We want the biaxial strain in the (001) plane at which Zn3SiO5 (P4/nmm) has a band gap of 1.713 eV, to within 0.005 eV. The runs use PBE in GPAW 26.7.0. The available settings are -1, -0.5, 0, +0.5 and +1 %. There are no runs at any other setting.

At +0.5 %, the result is 1.740 eV. −0.5 % next, since the result is too high and a single run shows no direction. It gives 1.792 eV. A straight line through the last two runs reaches the target at about +1.02 %. The nearest available setting is +1 %, which gives 1.713 eV. That is close enough to 1.713 eV, within the tolerance, so the search ends after three runs.